**Target Debye temperature among crystals that contain aluminium**

Among 11 crystals that contain aluminium, a crystal with a Debye temperature of 1194.88 K, within 40.00 K, is sought. Each candidate is calculated in turn with PET-OMAD-S using UPET.

Previously calculated values of volume per atom are as follows.

| candidate | structure | volume per atom (Å³) |
|---|---|---|
| Sc3Al3Ga2N8 | Cmm2 | 12.026 |
| Al2In3Sb3P2 | Imm2 | 28.274 |
| Al2Mo | CdI2 type | 14.899 |
| Al3P2N | P3m1 | 16.823 |
| Al2Ga5Sb3As4 | R3m | 25.262 |
| AlB3N4 | P-43m | 6.967 |
| AlIn2BAs4 | Cm | 22.754 |
| AlNiCu | P3m1 | 12.054 |
| Al5GaN6 | C2/m | 8.483 |
| Li4AlGa3C4 | P-43m | 9.973 |
| AlGa4Sb5 | I-4m2 | 28.638 |

In earlier results for crystals that contain aluminium, the Debye temperature is mostly lower when the volume per atom is larger. This relation is used to select the next candidate. For AlIn2BAs4, the first candidate, the Debye temperature comes out as 295.24 K. Since the value falls short of the target, a crystal with a smaller volume per atom is chosen next. This is AlB3N4, at 6.967 Å³, which gives 1401.52 K. Linear estimation from the last two results places the target near a volume per atom of 9.916 Å³. The closest remaining candidate is Li4AlGa3C4, at 9.973 Å³, which gives 800.38 K. A straight line through the last two results puts the target at a volume per atom of about 8.000 Å³. Of the remaining candidates, Al5GaN6 comes nearest (8.483 Å³) and gives 1042.61 K. The search ends without a match. From the results so far and the rule that guided the search, the wanted crystal should have a volume per atom between 6.967 Å³ and 8.483 Å³, but none of the untried candidates lies in that interval. The closest result was that of Al5GaN6, at 1042.61 K.